Calculations with PET-MAD-S 1.6 in UPET were performed for one candidate at a time, in order to identify among 9 crystals that contain zirconium one whose volume per atom is 11.60 Å³, within 0.40 Å³. Each candidate's mean atomic mass, known beforehand, is shown below.

```
candidate  structure  mean atomic mass (u)
ZrSi3Ge4        P3m1                 58.25
ZrTaSi2         Pmmm                 82.09
Zr3Ag         I4/mmm                 95.39
ZrHf2PC          R3m                 98.24
ZrHfO4        P4/mmm                 55.62
ZrTi3N4         R-3m                 36.36
ZrHfCN          P3m1                 73.93
Zr2HfTiN4     I4/mmm                 58.10
ZrHfMo2C4       C2/m                 63.71
```

Earlier results for crystals that contain zirconium show that those with a higher mean atomic mass mostly have a larger volume per atom. This relation was used to guide the choice of candidates.

The first candidate is ZrHfO4, whose volume per atom was calculated as 10.85 Å³. This result is too low, so a candidate with a higher mean atomic mass was taken next: ZrSi3Ge4, with a mean atomic mass of 58.25 u. It gave 23.10 Å³. This result is too high, so a candidate with a lower mean atomic mass was taken next: Zr2HfTiN4, with a mean atomic mass of 58.10 u. It gave 11.47 Å³. This crystal was therefore identified as the one sought, after three runs.